## Which of the crystals of space group I-4 reaches a given band gap

Using PBE0@PBE in GPAW, we work through 9 crystals of space group I-4, one at a time, in search of a band gap of 3.2 eV within 0.1 eV. The calculations start from crystal structures relaxed with LDA.

The table below lists the known mean atomic mass of every candidate.

| candidate | mean atomic mass (u) |
|---|---|
| Al2CdTe4 | 96.68 |
| Hg2GeSe4 | 112.81 |
| YInAg2Te4 | 116.23 |
| In2CdTe4 | 121.78 |
| Ca2WMoO8 | 40.66 |
| Al2GaInN4 | 36.82 |
| YInAg2Se4 | 91.92 |
| YInAg2S4 | 68.46 |
| Ga2CdTe4 | 108.89 |

Earlier results for crystals of space group I-4 show that those with a higher mean atomic mass mostly have a smaller band gap. This guides the choice of candidates. We begin with YInAg2Te4, which gives 2.6 eV. To bring the result up, we take a crystal with a lower mean atomic mass, namely Ga2CdTe4 at 108.89 u. Its result is 2.4 eV. With Ga2CdTe4, the search moves away from the target instead of toward it, so the mean atomic mass is not the only factor. Since the result is too low, the next candidate has a lower mean atomic mass. We choose YInAg2Se4 (91.92 u) and obtain 2.7 eV. Drawing a straight line through the two latest results, we expect the target at a mean atomic mass of about 63.64 u. We take YInAg2S4, at 68.46 u the closest left, and obtain 3.2 eV. With this value within the tolerance, the search has found its crystal after four runs.